## Finding the biaxial strain in the (001) plane that gives NbC (rock salt) a chosen density

The aim is to find the biaxial strain in the (001) plane at which NbC (rock salt) has a density of 7.671 g/cm³, within 0.010 g/cm³. Method: PBE in GPAW. The search is limited to 0, +0.75, +1.5 and +2.25 %, as runs at other settings are not possible.

First run: +2.25 %, result 7.487 g/cm³.

The value so far is too low. Since stretching a crystal usually lowers its density, the next setting is +1.5 %. It gives 7.580 g/cm³.

A linear estimate from the last two runs puts the target near +0.77 %. The closest setting, +0.75 %, gives 7.675 g/cm³.

This is within the tolerance of the target, so the search ends.

For reference, the runs above are listed here in the order they were done.

| strain (%) | density (g/cm³) |
|---|---|
| 2.25 | 7.487 |
| 1.5 | 7.580 |
| 0.75 | 7.675 |